Search over strain along [110] under uniaxial stress for the volume per atom of CsTlBr3 (cubic perovskite)

CsTlBr3 (cubic perovskite), volume per atom. Want 39.998 Å³, within 0.040 Å³. Will scan strain along [110] under uniaxial stress. PBE+D4 calculations in CP2K 2026.2. We can compute at -3, -1.5, 0, +1.5 and +3 % and at no other settings.

First calculation at -1.5 % gives 39.443 Å³. 0 % is next, because stretching a crystal usually gives it more volume and the value so far is too low. It gives 39.619 Å³. From a straight line through the last two results: about +3.2 %. Nearest setting, +3 %, gives 39.976 Å³. That is within the tolerance. We stop here.